Sought: the pressure at which Ba2ZrSnO6 (Fm-3m) has a lattice parameter a of 8.202 Å, within 0.006 Å. Calculations with PBEsol in VASP 6.6.1. Calculations can be run at 0, 2, 4, 6 and 8 GPa and at no other settings.

Run 1 at 0 GPa: 8.301 Å.

4 GPa comes next, because the value is too high and pressure usually shortens the lattice parameters. It yields 8.236 Å.

A straight line through the last two runs reaches the target at about 6.1 GPa. The nearest available setting, 6 GPa, gives 8.205 Å.

That matches 8.202 Å within tolerance, and the search stops here, after three runs.